Which of 14 crystals of space group R-3 has a density of 6.666 g/cm³, within 0.200 g/cm³? To answer this, PBE calculations in VASP 6.6.1 were run for one candidate at a time. The table below gives the known mean atomic mass of every candidate.

| candidate | mean atomic mass (u) |
|---|---|
| NbMo2Te6 | 116.71 |
| CaAl6C | 26.75 |
| Si6N | 26.07 |
| In6O | 100.70 |
| W6Sn | 174.54 |
| BiCl6 | 60.24 |
| MgSn6N | 93.82 |
| LiMg6Mo | 31.09 |
| SnF3 | 43.93 |
| Si4Ge3 | 47.18 |
| Zr2HfS6 | 61.48 |
| Mn | 54.94 |
| AlCu6 | 58.32 |
| SnH | 59.86 |

Among crystals of space group R-3, a higher mean atomic mass had mostly gone with a higher density in earlier results. The search used this as a guide, within crystals of space group R-3 only.

Candidate 1, CaAl6C, gave a density of 2.547 g/cm³.

Too low. A higher mean atomic mass was sought, and Zr2HfS6, at 61.48 u, gave 3.980 g/cm³.

From the last two points, a straight line gave about 126.58 u for the mean atomic mass at the target. NbMo2Te6, with 116.71 u, was nearest among those left and gave 6.611 g/cm³.

With this result inside the tolerance, the crystal was identified and no further candidates were examined. The search used three runs.